Using MACE-MPA-0 in MACE, we calculate the maximum zone-centre phonon frequency without LO shift of 11 crystals of space group P3m1 one by one until a value of 430.1 cm⁻¹, within 20.0 cm⁻¹, turns up.

We start from the bulk modulus of each candidate, known from earlier calculations:

<table>
<tr><th>candidate</th><th>bulk modulus (GPa)</th></tr>
<tr><td>SrZn2SbAs</td><td>48</td></tr>
<tr><td>MnFeNi9Pt</td><td>206</td></tr>
<tr><td>TaV2CN2</td><td>277</td></tr>
<tr><td>Cd2Hg2SeS3</td><td>46</td></tr>
<tr><td>TaSiN2</td><td>219</td></tr>
<tr><td>WMoSi2C4</td><td>176</td></tr>
<tr><td>ZrTaNbO6</td><td>264</td></tr>
<tr><td>ZrTaC</td><td>158</td></tr>
<tr><td>Be3HgSeS3</td><td>74</td></tr>
<tr><td>NiPtRuSi6</td><td>157</td></tr>
<tr><td>InNi2AgSb</td><td>91</td></tr>
</table>

Earlier results for crystals of space group P3m1 point to a trend. A higher bulk modulus mostly comes with a higher maximum zone-centre phonon frequency without LO shift, so we pick candidates accordingly. First up is SrZn2SbAs, which gives 165.9 cm⁻¹. Because the result is too low, NiPtRuSi6 is calculated next. Its bulk modulus of 157 GPa is higher, and it yields 331.1 cm⁻¹. A straight line through the last two results puts the target at a bulk modulus of about 222 GPa. Of the remaining candidates, TaSiN2 comes closest, with 219 GPa, and gives 866.9 cm⁻¹. Drawing a straight line through the two latest results gives a bulk modulus of about 168 GPa. We take WMoSi2C4, at 176 GPa the closest of those left, and get 716.2 cm⁻¹. The value is above the target. A lower bulk modulus is therefore sought, and ZrTaC (158 GPa) is calculated next, giving 436.6 cm⁻¹. That matches the target within the tolerance. This crystal is the one we were looking for.